### Biaxial strain in the (010) plane as a control on the density of CdNiPt2 (C2/m)

This section traces a search for the biaxial strain in the (010) plane at which the density of CdNiPt2 (C2/m) equals 16.04 g/cm³, within 0.01 g/cm³, based on LDA calculations performed in VASP. No settings other than -0.5, 0, +0.5 and +1 % were considered in the runs.

Starting at 0 %, the result is 16.12 g/cm³. The current value is too high, and the physics offers a clear guide here: stretching a crystal usually lowers its density. Following this, the search turns to +1 %, where the value is 15.96 g/cm³. Fitting a straight line to the last two results gives an estimate of about +0.50 %. The nearest available choice is +0.5 %, where the calculation returns 16.04 g/cm³. With the result now inside the tolerance, the search ends. It required three runs in all.